# Finding the pressure that gives BaZrSe3 (P6_3/mmc) a chosen maximum zone-centre phonon frequency without LO shift

What pressure gives BaZrSe3 (P6_3/mmc) a maximum zone-centre phonon frequency without LO shift of 247.1 cm⁻¹, within 1.0 cm⁻¹? MACE-MPA-0 calculations in MACE provide the answer. Calculations are available only at 0, 1, 2 and 3 GPa.

The first result, at 0 GPa, is 232.5 cm⁻¹. Too low at the end of the range: the first run leaves only one side to search. Running 2 GPa next gives 246.9 cm⁻¹. That lies close enough to the target of 247.1 cm⁻¹, and the search stops here.